I wanted one of 11 crystals that contain carbon with a minimum direct gap of 7.1 eV, within 0.2 eV. The candidates were calculated one by one with rSCAN in GPAW 26.7.0. Before these calculations, the structures had been relaxed with PBEsol, which is another method. The table lists the mean atomic mass of each candidate, which was known beforehand:

| candidate | structure | mean atomic mass (u) |
|---|---|---|
| HfSi4C5 | P3m1 | 35 |
| SiC | Imm2 | 20 |
| ZrC | P6_3mc | 52 |
| Si3GeC4 | P3m1 | 26 |
| CO2 | P3_121 | 15 |
| ZrSiC2 | R3m | 36 |
| Sc2H2C | I-4m2 | 21 |
| Si3SnC4 | P3m1 | 31 |
| KLaC2O6 | Cm | 30 |
| TaGaC2 | P6_3mc | 69 |
| Si3GeC2 | Cc | 30 |

Looking at earlier results for crystals that contain carbon, those with a higher mean atomic mass tend to have a smaller minimum direct gap. I used that to pick candidates.

Si3GeC4 comes first, at 3.8 eV. Too low means going to a lower mean atomic mass. For CO2 (mean atomic mass 15 u) the result is 7.1 eV. It's within the tolerance, so this is the one. Total: two runs.